Adjusting the biaxial strain in its plane to obtain a target minimum direct gap for Al2BN3 (single layer)

The question addressed here was at which biaxial strain in its plane the minimum direct gap of Al2BN3 (single layer) would equal 3.21 eV to within 0.02 eV. It was answered with PBEsol calculations in VASP. The grid of settings comprised -2, -1, 0, +1 and +2 % only.

The initial setting was 0 %, giving 3.31 eV.

A second run was needed to determine the direction, because the value was too high. At +1 % it gave 3.24 eV.

Proceeding further in the same direction, to +2 %, gave 3.16 eV.

Although the target of 3.21 eV fell between the results of the adjacent settings +1 % and +2 %, neither was within the tolerance. The nearest result was 3.24 eV, obtained with +1 %. Interpolating linearly gave an estimate of about +1.4 % for the target.